Using Quantum ESPRESSO 7.5 with PBEsol, we search for the pressure at which K2S (antifluorite) has a bulk modulus of 36 GPa, to within 2 GPa. Runs can be done at 0, 2, 4, 6 and 8 GPa, but not at any setting in between or beyond.

At 8 GPa, the first result is 52 GPa.

Starting at one end of the range gave a value above what we want. From here the search can only go one way, so we try 4 GPa. The result is 37 GPa. This lies within the tolerance, and we stop here after two runs.